## Finding the biaxial strain in the (001) plane that gives Mn2ZnCdTe4 (Cm) a chosen volume per atom

Problem: find the biaxial strain in the (001) plane for which the calculated volume per atom of Mn2ZnCdTe4 (Cm) lies within 0.04 Å³ of 31.13 Å³. Method: PBEsol, in Quantum ESPRESSO. Only the following settings are available for runs: -2, -1, 0, +1 and +2 %.

A first calculation at 0 % yields 30.77 Å³. The value so far is too low. Since stretching a crystal usually gives it more volume, the next setting should be +1 %. The run at +1 % gives 31.00 Å³. If the value changes linearly, the target lies at about +1.6 %. So we take +2 %, the nearest setting, and find 31.21 Å³. No setting meets the target of 31.13 Å³. Its value lies between the results for the neighbouring settings +1 % and +2 %, but both miss the tolerance. The nearer one is +2 %, which gives 31.21 Å³. Interpolating linearly between them, the target would be reached at about +1.6 %.